The aim is to identify, among 8 crystals of four elements, a crystal whose transverse speed of sound is 4.4 km/s to within 0.1 km/s. Candidates are calculated one after another with PET-OMat-S using UPET 0.3.1. The volume per atom of each candidate is known from earlier calculations and is listed below.

<table>
<tr><th>candidate</th><th>structure</th><th>volume per atom (Å³)</th></tr>
<tr><td>HfNiPt2Si4</td><td>Pm</td><td>15.50</td></tr>
<tr><td>TaNbW2C4</td><td>P2/m</td><td>10.90</td></tr>
<tr><td>MnNi4Pt2Ru</td><td>Pmm2</td><td>12.83</td></tr>
<tr><td>TiV2Cr2N5</td><td>C2/m</td><td>8.93</td></tr>
<tr><td>TiW2CN2</td><td>P-6m2</td><td>10.26</td></tr>
<tr><td>SrLaPd4Ge4</td><td>P4/mmm</td><td>20.14</td></tr>
<tr><td>ZrNbSiGe</td><td>R3m</td><td>18.82</td></tr>
<tr><td>YScInN3</td><td>Cm</td><td>13.12</td></tr>
</table>

Earlier results for crystals of four elements show that those with a larger volume per atom mostly have a lower transverse speed of sound. This guides the choice of the next candidate.

The first candidate is MnNi4Pt2Ru, with a transverse speed of sound of 2.6 km/s. This result is too low. A crystal with a smaller volume per atom is therefore next. This is TiV2Cr2N5, with a volume per atom of 8.93 Å³. It gives 4.3 km/s. As the result falls within the tolerance, this crystal is the one the search was for.